Among 12 crystals of space group Imm2, one is sought whose maximum zone-centre phonon frequency without LO shift lies within 20.00 cm⁻¹ of 264.42 cm⁻¹. Candidates are calculated one after the other, using GFN1-xTB in tblite 0.8.0. For each candidate, the mean nearest-neighbour distance is known from earlier calculations. The values follow.

```
candidate   mean nearest-neighbour distance (Å)
Al4GaP5                                   2.404
Si4GeSn                                   2.455
Al4GaAs5                                  2.422
B3AsP2                                    1.988
Si4Ge5Sn                                  2.463
Ge7Sn3                                    2.494
AlGa2AsP2                                 2.419
Al6GaAs6N                                 2.336
B3P2N                                     1.732
Al3Ga2As4P                                2.421
Al5AsP3N                                  2.299
Ge9Sn                                     2.499
```

Within crystals of space group Imm2, the maximum zone-centre phonon frequency without LO shift is mostly lower where the mean nearest-neighbour distance is larger. Earlier results show this trend. It guides which candidate comes next. The first run is for B3P2N. Its maximum zone-centre phonon frequency without LO shift is 913.99 cm⁻¹. The result is above the target. The next candidate should have a larger mean nearest-neighbour distance. Ge9Sn, at 2.499 Å, gives 238.95 cm⁻¹. A linear estimate from the last two results gives a mean nearest-neighbour distance of about 2.470 Å. The closest remaining candidate is Si4Ge5Sn, at 2.463 Å. The result is 348.17 cm⁻¹. Too high. Ge7Sn3 is chosen next for its larger mean nearest-neighbour distance of 2.494 Å. The result is 257.75 cm⁻¹. That is close enough to 264.42 cm⁻¹. This crystal is the one looked for.